Candidates: 9 crystals of space group I4_1/a. Target: a static permittivity of 8.48, within 0.40. Method r2SCAN, code unnamed, one candidate per run.

Previously calculated minimum direct gap for each candidate:

| candidate | minimum direct gap (eV) |
|---|---|
| LaNbO4 | 4.759 |
| ThGeO4 | 4.880 |
| Li4HN | 2.852 |
| ZrGeO4 | 4.726 |
| ScVO4 | 2.774 |
| HfGeO4 | 5.140 |
| LaNbS4 | 1.583 |
| BaWO4 | 5.288 |
| YVO4 | 3.175 |

Trend from earlier results, limited to crystals of space group I4_1/a: larger minimum direct gap, mostly lower static permittivity. Candidates are picked accordingly. First calculated: LaNbS4, at 21.14. Too high. The next choice is BaWO4, whose minimum direct gap is larger at 5.288 eV. It yields 8.69. This is the crystal sought, and the search ends.